We have 14 crystals of two elements and want the one whose band gap is 3.22 eV, give or take 0.30 eV. Each candidate is calculated separately with GLLB-SC in GPAW 26.7.0. The crystal structures were relaxed beforehand with r2SCAN+D3(BJ), not with the method used for these values.

For each candidate the mean atomic mass is already available:

```
candidate         mean atomic mass (u)
TeBr2 (rutile)                    95.8
AlTe (C2/m)                       77.3
SnCl4 (P-43m)                     52.1
TeI2 (rutile)                    127.1
TeCl2 (rutile)                    66.2
Se2C (rutile)                     56.7
H2O (P4_2nm)                       6.0
PbI2 (P6_3mc)                    153.7
BiBr3 (C2/m)                     112.2
MgI2 (CdI2 type)                  92.7
GaSe (R3m)                        74.3
BeCl2 (Ibam)                      26.6
C5F4 (P2_1/c)                     15.1
SnO2 (P6_3mc)                     50.2
```

A rule of thumb from earlier work on crystals of two elements: where the mean atomic mass is higher, the band gap is mostly smaller. This guides the choice here.

1. First up is TeCl2, with a band gap of 1.96 eV.
2. We are below the target, so I chose SnO2, which has a lower mean atomic mass (50.2 u). The calculation gives 4.07 eV.
3. A straight line through the last two results puts the target at a mean atomic mass of about 56.6 u. Of the remaining candidates, Se2C comes nearest (56.7 u), and it gives 3.42 eV.

So this crystal is the one, found after three runs.